Among 9 crystals of space group Cm, we seek one whose electronic permittivity equals 5.52 within 0.10, evaluating the candidates one after another with r2SCAN in the unnamed code.

The minimum direct gap of each candidate is known from earlier calculations and is listed in the following table.

| candidate | minimum direct gap (eV) |
|---|---|
| HfSnO4 | 3.58 |
| Zn3CdSeS3 | 2.08 |
| MgCu2SiSe3S | 1.46 |
| Mg2PbTe2Se | 1.81 |
| BaSrTi2O6 | 2.87 |
| In2SiGeO7 | 3.19 |
| ScAl2InO6 | 4.02 |
| MgCd5S6 | 1.89 |
| AlGa4InN6 | 2.11 |

Earlier results for crystals of space group Cm show that those with a larger minimum direct gap mostly have a lower electronic permittivity, and this guided the choice of candidates.

1. We begin with MgCu2SiSe3S, which gives 6.89.
2. This is too high, so a crystal with a larger minimum direct gap comes next: AlGa4InN6, whose minimum direct gap is 2.11 eV. It gives 5.47.

After two runs, AlGa4InN6 gives 5.47, which meets the target of 5.52.